The minimum direct gap of TiO2 (Pbcn) is to be brought to 2.225 eV, within 0.020 eV. The required biaxial strain in the (010) plane is found by runs with PW91, done in GPAW. A separate method, PBE, was used earlier to relax the structures. No settings other than -3, -1.5, 0, +1.5 and +3 % can be used for the runs.

The first run is made at 0 %. It gives 2.639 eV. Too high a value is obtained. One run does not show the direction. A second run is therefore made at -1.5 %, with 2.663 eV. The wrong way was taken. The search turns back, to +3 %. There, 2.228 eV is found. This is within the tolerance, and the search ends.